At what biaxial strain in the (0001) plane does the minimum direct gap of MoN2 (P-6m2) reach 1.312 eV, within 0.020 eV? We answer this with r2SCAN calculations in VASP 6.6.1. We can carry out calculations at 0, +0.75, +1.5 and +2.25 %, and at no other settings.

The first run, at +2.25 %, gives 0.941 eV. Starting from an extreme setting gave a value below the target. That leaves only the settings on one side, and +0.75 % comes next, at 1.183 eV.

A straight line through the last two runs reaches the target at about −0.05 %. The nearest available setting is 0 %, which gives 1.307 eV. Close enough to 1.312 eV, so the search is complete.